## Matching a wanted band gap among films that contain copper

Which of 13 films that contain copper has a band gap of 0.47 eV, within 0.04 eV? To answer this, the candidates are calculated one at a time with PBE in GPAW. The table below lists the mean nearest-neighbour distance of each candidate. These values come from earlier calculations.

| candidate | crystal structure | film | mean nearest-neighbour distance (Å) |
|---|---|---|---|
| AlCuTe2(110) | I-42d | 6.5 Å | 2.5838 |
| AlCuRu(110) | – | 8 Å, Ru at the surface | 2.4390 |
| GaCuSe2(110) | I-42d | 8.0 Å | 2.3938 |
| CuAsS(010) | Pnma | 5.7 Å | 2.2224 |
| CuAgS(010) | Cmcm | 13.7 Å | 2.2990 |
| CuBiSeO(100) | P4/nmm | 7.9 Å | 2.2877 |
| Cu2PdPt(010) | C2/m | 6.8 Å | 2.5881 |
| CuBiTeSe(010) | Pmc2_1 | 13.1 Å | 2.5362 |
| AlCu(111) | – | 8 Å, Al at the surface | 2.5681 |
| CuAuSn8(010) | C222 | 5.9 Å | 2.7612 |
| Al2Cu(0001) | CdI2 type | 12.4 Å | 2.6233 |
| ZnCu(110) | CsCl type | 6.3 Å | 2.5496 |
| Cu2O(111) | Pn-3m | 7.4 Å | 1.8686 |

The choice is guided by earlier results. For films that contain copper, those with a larger mean nearest-neighbour distance mostly show a smaller band gap. The first calculation is for AlCuRu(110). Its band gap is 0.00 eV. Since this is too low, CuAsS(010) is chosen next. Its mean nearest-neighbour distance, 2.2224 Å, is smaller. It gives 0.93 eV. A linear estimate from the last two results places the target near a mean nearest-neighbour distance of 2.3295 Å. The closest remaining candidate is CuAgS(010) (2.2990 Å). It gives 0.45 eV. So this crystal meets the target of 0.47 eV. The search stops.